### The biaxial strain in the (11-20) plane required for a set in-plane stress in AlGaO3 (R3m)

Problem: find the biaxial strain in the (11-20) plane for which the in-plane stress of AlGaO3 (R3m) equals 4.939 GPa within a tolerance of 0.500 GPa. Calculations use MACE-MPA-0 in MACE 0.3.16. Consider only -1.6, -0.8, +0.8 and +1.6 %, since runs at any other setting are not possible here.

Start with +0.8 %. The result is 2.502 GPa. The value so far is too low. Since more stretching needs more tensile stress, the next setting is +1.6 %. It gives 4.928 GPa. The tolerance is satisfied, and the search is complete.